This entry seeks a crystal with a band gap of 0.8 eV, within 0.1 eV, among 10 crystals of space group Cm. Each candidate is calculated in turn with PBE+D3, using CP2K 2026.2. All structures used here had first been relaxed with PBE. Each candidate's mean atomic mass, known beforehand, is given in the table below.

| candidate | mean atomic mass (u) |
|---|---|
| K2Na5AgSe4 | 51.41 |
| Al6Ga2P7N | 33.26 |
| Al4SbAsP2 | 45.82 |
| AlGaIn2Se6 | 80.02 |
| Ga8Sb3As5 | 81.10 |
| GaInP2 | 61.62 |
| AlGaIn2O6 | 42.23 |
| GaInO3 | 46.51 |
| GaIn3Sb4 | 112.65 |
| AlGaIn2S6 | 51.87 |

The choice is guided by earlier results for crystals of space group Cm, in which a higher mean atomic mass is mostly accompanied by a smaller band gap. The first calculation, for AlGaIn2O6, yields 1.3 eV. The value lies above the target, so GaInP2, whose mean atomic mass of 61.62 u is higher, is calculated next, giving 0.9 eV. That result is within the tolerance, and this crystal is therefore the one sought.